## Finding the pressure that gives In3Sb2P (I4/mmm) a target density

We want the density of In3Sb2P (I4/mmm) to come to 7.116 g/cm³, give or take 0.010 g/cm³, and we look for the pressure that does this. Each run is an LDA calculation in CP2K. We can only run the calculation at the following settings: 0, 1, 2 and 3 GPa.

The first run, at 0 GPa, gives 6.923 g/cm³. The value so far is too low. Since pressure raises the density, the next run uses 2 GPa, which gives 7.123 g/cm³. This matches the target of 7.116 g/cm³ within the tolerance, so the search stops after two runs.